To find a Young's modulus of 224 GPa, within 20 GPa, among 9 crystals of space group P3m1 that contain nitrogen, we calculate the Young's modulus of single candidates in turn, with r2SCAN in the unnamed code.

Earlier calculations have already provided the formation energy for all candidates. They are collected in the following table.

| candidate | formation energy (eV/atom) |
|---|---|
| NbMoN | -0.51 |
| Hf2WCN2 | -0.94 |
| AlIn3Sb3N | 0.06 |
| Hf2VCN2 | -1.42 |
| V2WCN2 | -0.87 |
| AlIn3P3N | -0.27 |
| ZrHf2CN2 | -1.69 |
| TiNb2MoN4 | -1.13 |
| AlIn3As3N | -0.21 |

To choose the next candidate, we use a trend seen in earlier results for crystals of space group P3m1 that contain nitrogen: where the formation energy is higher, the Young's modulus is mostly lower.

First we calculate Hf2WCN2 and find 444 GPa.

The result is above the target. We therefore try AlIn3As3N, with a higher formation energy of -0.21 eV/atom, and obtain 81 GPa.

Joining the last two results by a straight line, we expect the target at a formation energy near -0.50 eV/atom. The closest remaining candidate is NbMoN (-0.51 eV/atom), which gives 228 GPa.

That is close enough to the target of 224 GPa, so this crystal is our answer.